Which of these 9 sheets that contain tin has a work function of 5.73 eV, to within 0.02 eV? We work through them one at a time with r2SCAN in VASP 6.6.1.

Earlier calculations give the mean nearest-neighbour distance for each candidate, as listed below.

| candidate | mean nearest-neighbour distance (Å) |
|---|---|
| SiSn2Te4Se2 | 2.700 |
| TaSnSeS3 | 2.515 |
| TiW2SnSe4S4 | 2.474 |
| NbSnTe4 | 2.840 |
| ZrSn2Te4Se2 | 2.815 |
| GeSn2Te6 | 2.884 |
| HfSnSe4 | 2.683 |
| TaSnSe4 | 2.632 |
| SnTe2 | 2.954 |

A useful guide for sheets that contain tin: in earlier results, a larger mean nearest-neighbour distance mostly came with a smaller work function. We choose candidates with this in mind.

We begin with NbSnTe4 and obtain 5.21 eV. That is too low, so next we take a crystal with a smaller mean nearest-neighbour distance: TaSnSeS3, whose mean nearest-neighbour distance is 2.515 Å. It gives 5.42 eV. Since we fell short, we look for a smaller mean nearest-neighbour distance. TiW2SnSe4S4, at 2.474 Å, gives 5.74 eV. That meets the target of 5.73 eV within the tolerance, and the search stops here.